Crystals that contain oxygen with a prescribed effective hole mass

An effective hole mass of 3.7 mₑ, within 0.1 mₑ, is sought among 10 crystals that contain oxygen, calculating the candidates one by one with PBE+D3(BJ) in CP2K 2026.2. The crystal structures had been relaxed beforehand with PBEsol.

For each candidate the minimum direct gap is known from earlier calculations and appears in the following table.

```
candidate,structure,minimum direct gap (eV)
Li5PO,F-43m,0.63
BaO2,I4/mmm,2.19
Al3GaO6,Cm,4.14
SiGeSn2O8,P2/m,1.46
GaBSO2,Ima2,2.23
ZnGaTlO4,R3m,0.43
LiAg7O4,C2/m,0.47
GaAuO3,Cc,1.38
Mg2Al3GaO8,Cm,3.41
TlCu7O4,C2/m,0.49
```

Earlier results for crystals that contain oxygen show that those with a larger minimum direct gap mostly have a larger effective hole mass. The choice of candidate follows this rule.

The first candidate is Mg2Al3GaO8, with an effective hole mass of 1.2 mₑ.

Since the result is too low, Al3GaO6 is taken next, with its larger minimum direct gap of 4.14 eV. It gives 3.7 mₑ.

The crystal sought is thus found, its value meeting the target of 3.7 mₑ within the tolerance.